The aim is to find, among 12 crystals that contain sodium, a crystal whose formation energy is -1.581 eV/atom to within 0.040 eV/atom. Candidates were calculated one after another using PBE in CP2K.

Earlier calculations provide the volume per atom for every candidate, as given in the following table.

```
candidate          volume per atom (Å³)
NaTi2BiO6 (I-42m)                  11.7
NaAsF4 (Cmmm)                      15.2
Na2ZrAlBO6 (R3m)                   13.4
NaTaO3 (P4/mbm)                    12.0
Na2Pt4Se3S3 (Cm)                   22.6
Na4Br3Cl (Pm-3m)                   26.5
Na2ICl (R-3m)                      28.9
NaNbO3 (P4/mbm)                    12.2
Na3ICl2 (P-3m1)                    26.9
Na8HfO6 (R-3)                      13.3
NaLiAlCoO4 (Cm)                     9.1
NaNbO3 (R3c)                       12.5
```

Among crystals that contain sodium, a larger volume per atom has in earlier results mostly gone together with a higher formation energy, and the search makes use of this.

1. Starting with NaLiAlCoO4, the result is -1.986 eV/atom.
2. To raise the result, a candidate with a larger volume per atom is needed. Na2ZrAlBO6, at 13.4 Å³, gives -2.486 eV/atom.
3. Against the rule of thumb, Na2ZrAlBO6 takes the result further from the target. This indicates that the volume per atom does not account for everything, and the search is continued. As the result falls short of the target, the search moves to a larger volume per atom. The next candidate, Na4Br3Cl (26.5 Å³), yields -1.697 eV/atom.
4. Linear estimate from the last two results: a volume per atom of about 28.4 Å³. The closest remaining candidate is Na2ICl, at 28.9 Å³. It gives -1.592 eV/atom.

This crystal meets the target within the tolerance and is the one sought.